**The biaxial strain in its plane at which BiSbTeSe2 (single layer) reaches a given band gap**

At which biaxial strain in its plane does the band gap of BiSbTeSe2 (single layer) reach 0.718 eV, within 0.010 eV? Calculations with optB86b-vdW in VASP answer this. The crystal structures were relaxed beforehand with a different method, r2SCAN. The choice of setting is limited to -2, -1, 0, +1 and +2 %.

First run: 0 %. Result: 0.831 eV. This is above the target. With only one run, the direction is unclear. So we also run at +1 %. The result is 0.775 eV. A linear estimate from the last two runs gives about +2.0 %. The closest setting we can use is +2 %. The result is 0.719 eV. This is within the tolerance of the target value. We stop here after three runs.